The question here is which pressure gives LaS (rock salt) a volume per atom of 22.890 Å³, within 0.090 Å³. It is answered by a series of PET-OMAD-S calculations in UPET. Calculations are available only at the settings 0, 2, 4 and 6 GPa.

At 0 GPa, the first calculation yields 24.695 Å³. It is established that pressure lowers the volume per atom. Since the value so far is too high, the search moved to 4 GPa, where the calculation gave 23.308 Å³.

From the last two runs, a linear estimate puts the target at roughly 5.2 GPa. At 6 GPa, the nearest setting available, the result is 22.899 Å³. The result falls within the tolerance, which ends the search after three runs.

The following table summarizes every run in the order in which it was performed.

| pressure (GPa) | volume per atom (Å³) |
|---|---|
| 0 | 24.695 |
| 4 | 23.308 |
| 6 | 22.899 |